Finding a target linear thermal expansion coefficient at 300 K among crystals of space group P4/mmm

Which of these 16 crystals of space group P4/mmm reaches a linear thermal expansion coefficient at 300 K of 5.55 ×10⁻⁶/K within 0.80 ×10⁻⁶/K? Running them in turn with PBEsol in VASP.

Each candidate already has a calculated Debye temperature. The values are below.

| candidate | elastic Debye temperature (K) |
|---|---|
| Ca2TeSe | 285 |
| TaRh | 335 |
| ZrTaCN | 618 |
| TaRh2Ir | 455 |
| K2HCl | 267 |
| BaPbF4 | 249 |
| SrCa | 160 |
| Ba2TeSe | 193 |
| NbCo2Ir | 495 |
| Sc2AgRh | 309 |
| CoRuSi2 | 503 |
| ZrHfN2 | 576 |
| La2SeS | 283 |
| AgAu | 200 |
| CaMgS2 | 503 |
| Sr2TeSe | 234 |

For crystals of space group P4/mmm, a higher Debye temperature mostly goes with a smaller linear thermal expansion coefficient at 300 K. That is from earlier results. We use it to pick the next candidate.

TaRh first. Result: 7.71 ×10⁻⁶/K. The value is too high. With a higher Debye temperature of 455 K, TaRh2Ir is next and gives 6.59 ×10⁻⁶/K. Linear estimate: Debye temperature near 566 K. Nearest remaining candidate is ZrHfN2, at 576 K. Got 6.10 ×10⁻⁶/K. Result for ZrHfN2 is 6.10 ×10⁻⁶/K, close enough to 5.55 ×10⁻⁶/K. Search ends after three runs.